The question addressed is at which pressure the mean nearest-neighbour distance of Ca2SiO4 (I4/mmm) reaches 1.9392 Å, within 0.0030 Å. This is answered by rMS-RPBEl calculations in VASP 6.6.1. For this question, results can be obtained at 0, 4, 8 and 16 GPa only.

A first run was made at 0 GPa, giving 1.9702 Å. The result so far is too high. Given that pressure usually brings the atoms closer together, the appropriate next setting is 8 GPa, and the value obtained with it is 1.9380 Å. The result lies within the tolerance of the target, and no further runs are made. In total, two runs were required.